One of 13 crystals that contain oxygen is wanted whose maximum zone-centre phonon frequency without LO shift is 851 cm⁻¹ within 30 cm⁻¹. The maximum zone-centre phonon frequency without LO shift comes from LDA runs in CP2K, one crystal per run. Previous calculations provide the mean nearest-neighbour distance for each candidate, shown in the table.

| candidate | mean nearest-neighbour distance (Å) |
|---|---|
| ZrGeO4 (I-4m2) | 1.909 |
| Al2CO (P-6m2) | 1.972 |
| SnO2 (I4_1/amd) | 2.037 |
| PbTiO3 (P4mm) | 1.982 |
| GaCuO2 (P4mm) | 1.964 |
| CuO2 (R-3m) | 1.916 |
| GaBO3 (R-3c) | 1.496 |
| Al2O3 (R3m) | 1.848 |
| GeO2 (rutile) | 1.861 |
| Ca3ZnO4 (Pm-3m) | 2.310 |
| CO2 (P4_12_12) | 1.366 |
| Al3BiO6 (R3) | 1.910 |
| LaAlO3 (cubic perovskite) | 2.027 |

Among crystals that contain oxygen, a larger mean nearest-neighbour distance has mostly gone with a lower maximum zone-centre phonon frequency without LO shift in earlier results, and the search uses this.

We start with ZrGeO4 and obtain 747 cm⁻¹.

Since that is too low, Al2O3, with a smaller mean nearest-neighbour distance of 1.848 Å, is next. Result: 850 cm⁻¹.

This is the crystal that was looked for. Total: two runs.